### Selecting from films that contain arsenic by electron affinity

This example searches 12 films that contain arsenic for an electron affinity of 5.7 eV, within 0.1 eV. Using VASP 6.6.1 with PBEsol, we calculate the candidates one by one. The table below lists the band gap of each candidate, taken from earlier calculations.

```
candidate          crystal structure                   film  band gap (eV)
CoAs2O6(10-11)                 P-31m                  9.1 Å          0.307
Al2BAsP2(100)                   Imm2                  7.3 Å          0.880
AlAs(110)                zinc blende                  8.1 Å          1.064
Al5Sb4As(11-20)                  R3m                  8.6 Å          0.693
AlAuAsBr(010)                     Cc                 18.2 Å          1.645
In2AsP(110)                        –  9 Å, P at the surface          0.888
Ga3AlAs4(11-20)                 P3m1                  8.0 Å          1.356
Ga6As5P(010)                      Cm                 11.9 Å          0.837
CaCdAsBr(11-20)                P-6m2                  9.6 Å          1.495
Ga2In3As2P3(010)                Imm2                  4.1 Å          1.048
AlGaIn3As5(11-20)                R3m                  4.2 Å          1.574
AlGa4As5(100)                    I-4                  9.0 Å          0.797
```

In earlier results for films that contain arsenic, the band gap and the electron affinity have mostly moved in opposite directions, so that a larger band gap usually means a smaller electron affinity. We follow this pattern when choosing the next candidate. We begin with AlGaIn3As5(11-20). Its electron affinity comes out as 3.7 eV. That is too low, so the next candidate should have a smaller band gap: CoAs2O6(10-11), at 0.307 eV. It gives 5.8 eV. This crystal therefore meets the target, and the search stops after two runs.